**Locating a wanted mean nearest-neighbour distance among crystals of three elements**

Here the question is which of 13 crystals of three elements reaches a mean nearest-neighbour distance of 2.484 Å, within 0.040 Å. We answer it by calculating one candidate after another with PBE+D3(BJ) in VASP. The known mean atomic mass of the candidates is collected in the following table.

```
candidate,structure,mean atomic mass (u)
CuBiCl4,C2/m,69.05
PtSnS4,P2/m,73.67
ZrBr2Cl2,P-1,64.39
Zn3In2S6,P3m1,56.19
Hg2AsI,R3m,150.75
AlB2N3,P-6m2,15.10
ZrNCl,R-3m,46.89
ReSeS,R3m,99.08
Be3CdO4,I-42m,25.43
CuHgBr2,P-4m2,105.99
TiPtS4,C2/m,61.86
Cd2I3Cl,R-3m,106.83
TaNb3S8,P-6m2,59.68
```

For crystals of three elements, earlier results link a higher mean atomic mass to a larger mean nearest-neighbour distance in most cases, and the search relies on this link.

The search starts with Hg2AsI, whose mean nearest-neighbour distance comes out at 2.698 Å. Too high, so we pick a crystal with a lower mean atomic mass. The choice is Cd2I3Cl, at 106.83 u, which gives 2.877 Å. Against expectation, Cd2I3Cl lands further from the target. The mean atomic mass alone does not govern the result, so we keep searching. To bring the result down, the next candidate is CuBiCl4, whose mean atomic mass of 69.05 u is lower. It gives 2.622 Å. The linear estimate from the two latest results points to a mean atomic mass near 48.60 u. The closest remaining candidate is ZrNCl, at 46.89 u, which yields 2.335 Å. A straight line through the last two results puts the target at a mean atomic mass of about 58.39 u. Of the candidates left, TaNb3S8 comes nearest with 59.68 u, and it gives 2.466 Å. This crystal fits the target of 2.484 Å, and the search concludes after five runs in total.